I looked for the pressure at which the density of states near the Fermi level of Na (bcc) comes to 0.361 states/eV per atom, within 0.005 states/eV per atom, using PBEsol in Quantum ESPRESSO. Settings other than 0, 2, 4, 6 and 8 GPa cannot be run.

The first setting is 4 GPa. The result is 0.389 states/eV per atom. This is above the target, and the direction is not yet known. A second run at 0 GPa gives 0.460 states/eV per atom. The linear estimate from the last two runs is about 5.6 GPa. The closest setting available is 6 GPa, giving 0.371 states/eV per atom. The last step went the right way but not far enough, so the next run is at 8 GPa, further on. It gives 0.358 states/eV per atom. The result is within the tolerance. The search is finished after four runs. By interpolation, the exact target of 0.361 states/eV per atom lies at about 7.54 GPa.